Refractive index of Si3Ge3N8 (Cc) as a function of share of Ge replaced by Sn

The question addressed here is at which share of Ge replaced by Sn the refractive index of Si3Ge3N8 (Cc) comes to 2.189, allowing a deviation of 0.008. Calculations with PBEsol, run in the unnamed code, are used to answer it. The settings available for runs are 0, 33.3, 66.7, 83.3 and 100 %, and each run uses exactly one of them.

A first calculation at 100 % returns 2.336. The search began at one end of the settings, where the result turned out too high. Only one direction was left open after that, and the following run, at 83.3 %, gave 2.294. According to a linear estimate based on the last two runs, the target is reached at about 42 %. The nearest available setting is 33.3 %, where the result is 2.213. Moving in the same direction as before, since the previous step fell short, the next run at 0 % yields 2.173. No available setting gives a result within the tolerance of the target. The two neighbouring settings 0 % and 33.3 % bracket 2.189, and the closer of them, 0 %, gives 2.173. A straight line between their results would reach the target at about 13 %.